Target: a shear modulus of 8.12 GPa, within 1.00 GPa, from a pool of 12 crystals with the rock-salt structure. Each run covers one candidate, using r2SCAN+D3(BJ) in GPAW 26.7.0.

From earlier calculations, the mean nearest-neighbour distance of every candidate is already known:

```
candidate  mean nearest-neighbour distance (Å)
NaH                                     2.3731
KH                                      2.7827
CsCl                                    3.4703
KCl                                     3.1040
AgCl                                    2.7515
NaF                                     2.2897
CdSe                                    2.8222
ZnSe                                    2.6409
HgTe                                    3.0280
SrTe                                    3.3325
CuTe                                    2.7092
RbCl                                    3.2748
```

Among crystals with the rock-salt structure, a larger mean nearest-neighbour distance has mostly gone with a lower shear modulus in earlier results, and the search uses this as a guide. We start with NaF, which gives 36.71 GPa. Above target, so we choose a larger mean nearest-neighbour distance. KCl (3.1040 Å) gives 11.14 GPa. A straight line through the last two results puts the target at a mean nearest-neighbour distance of about 3.2002 Å. Of the candidates left, RbCl comes nearest with 3.2748 Å, and it gives 8.75 GPa. That matches the target of 8.12 GPa, and the search among crystals stops here.